This search targets a minimum direct gap of 2.09 eV (within 0.01 eV) for B2SbAs (P-4m2) by varying the pressure. All runs use PBE0 in VASP. All structures were relaxed with PBEsol prior to the calculations reported here. I could only run calculations at 0, 4, 8 and 12 GPa, so the answer is restricted to these settings.

My first run, at 0 GPa, gives 2.18 eV. I began at an extreme of the setting range and obtained a value above the target. That left settings on one side only, and I continued with 4 GPa, which yielded 2.15 eV.

A linear estimate from the last two points gives about 12.0 GPa. I therefore run at 12 GPa, the nearest available setting, and get 2.09 eV. The result agrees with 2.09 eV within the tolerance, which concluded the search. In total I made three runs.